### Screening crystals of four elements to match a target density of states at the Fermi level

In this example we had 12 crystals of four elements and wanted to find one with a density of states at the Fermi level of 0.393 states/eV per atom, within 0.010 states/eV per atom. We calculated the density of states at the Fermi level with r2SCAN+rVV10 in VASP 6.6.1, one candidate at a time. Before these calculations, the crystal structures had been relaxed with PBE+D3(BJ).

For every candidate, the mean atomic mass was known in advance. It is given in the table below.

| candidate | mean atomic mass (u) |
|---|---|
| ReWSe2S2 (P3m1) | 99 |
| NbMoSe3S (P3m1) | 76 |
| HfReSe2S2 (P3m1) | 98 |
| WSnSe2S2 (P-6m2) | 87 |
| VWTe2S2 (P3m1) | 92 |
| MoSnSe2S2 (P3m1) | 73 |
| ReMoSe2S2 (P3m1) | 84 |
| NbWTe2S2 (P3m1) | 99 |
| VMoSe3S (P3m1) | 69 |
| NbMoSe2S2 (P3m1) | 68 |
| NbSn2Se3S3 (P3m1) | 74 |
| TaMoSe2S2 (P3m1) | 83 |

Among crystals of four elements, a higher mean atomic mass had mostly gone together with a higher density of states at the Fermi level in earlier results. This pattern helped us decide which candidate to try.

The first candidate was VWTe2S2, and its density of states at the Fermi level came out as 0.193 states/eV per atom. We were below the target. Following the rule of thumb, we tried NbWTe2S2, whose mean atomic mass of 99 u is higher. The result was 0.733 states/eV per atom. From a linear estimate through the last two points, the target lay near a mean atomic mass of 95 u. The nearest candidate left was HfReSe2S2, with 98 u. Its result was 0.556 states/eV per atom. At this point the search stopped without a match. Based on the results so far and the rule that guided the search, the crystal we wanted should have had a mean atomic mass between 92 u and 98 u, but none of the untried candidates fell in that range. The closest result came from HfReSe2S2, with 0.556 states/eV per atom.